The aim is to find, among 10 crystals of space group P4/mmm, one with a density of 11.31 g/cm³ (tolerance 0.30 g/cm³). Each candidate is calculated in turn with HSEsol in the unnamed code. The known mean atomic mass of each candidate:

| candidate | mean atomic mass (u) |
|---|---|
| Ti3TaCu2 | 75.27 |
| GaRh5P | 87.89 |
| GaAu5P | 155.08 |
| CdPbS2 | 95.93 |
| GaPd5P | 90.40 |
| NiPd2Sn | 97.56 |
| Ti3Co2Cu | 54.17 |
| Ca2Ni2O5 | 30.84 |
| MgCdS2 | 50.21 |
| CdSnS2 | 73.81 |

Among crystals of space group P4/mmm, a higher mean atomic mass has mostly gone with a higher density in earlier results. The choice follows this.

Starting with Ca2Ni2O5, the density comes out as 4.83 g/cm³. Below the target, hence CdPbS2 next, whose mean atomic mass of 95.93 u is higher. Result: 7.02 g/cm³. Since the value is too low, we pick GaAu5P with its higher mean atomic mass (155.08 u) and obtain 14.94 g/cm³. Since the value is too high, we pick NiPd2Sn with its lower mean atomic mass (97.56 u) and obtain 11.22 g/cm³. That matches 11.31 g/cm³ within tolerance, and this crystal is the one looked for, found after four runs.